## Crystals of space group I4/mmm: locating a target maximum zone-centre phonon frequency without LO shift

Exercise: which of 14 crystals of space group I4/mmm has a maximum zone-centre phonon frequency without LO shift of 528.02 cm⁻¹, within 30.00 cm⁻¹? The maximum zone-centre phonon frequency without LO shift is calculated one candidate at a time with MACE-MPA-0 in MACE. Values of volume per atom for the candidates, known from earlier calculations, are given in the table.

| candidate | volume per atom (Å³) |
|---|---|
| Ti2Cu | 15.34 |
| Na5Ag3O4 | 16.90 |
| Hf2Ag | 20.57 |
| K2SrSb2O7 | 15.02 |
| Lu2ZnO4 | 12.02 |
| Ba2La2CuO6 | 17.32 |
| Ca4Bi2O | 27.40 |
| InAuSn | 24.16 |
| Zr2Hf3N5 | 11.90 |
| Sc3InN4 | 11.79 |
| InAu2 | 19.98 |
| Li2MgNb2O7 | 12.18 |
| Ag3Pd | 17.23 |
| CuPd2 | 14.39 |

Earlier results for crystals of space group I4/mmm show that those with a larger volume per atom mostly have a lower maximum zone-centre phonon frequency without LO shift. This guides the choice of the next candidate. For Ca4Bi2O, the first candidate, the calculation gives 274.76 cm⁻¹. This is too low, so a crystal with a smaller volume per atom is tried next: InAuSn, whose volume per atom is 24.16 Å³. It gives 138.31 cm⁻¹. InAuSn does not follow the expected trend, and its result lies further from the target. Factors other than the volume per atom play a part. We continue. To bring the value up, a crystal with a smaller volume per atom is needed. Na5Ag3O4, with a volume per atom of 16.90 Å³, gives 520.92 cm⁻¹. The condition is satisfied, and the search is complete after three runs.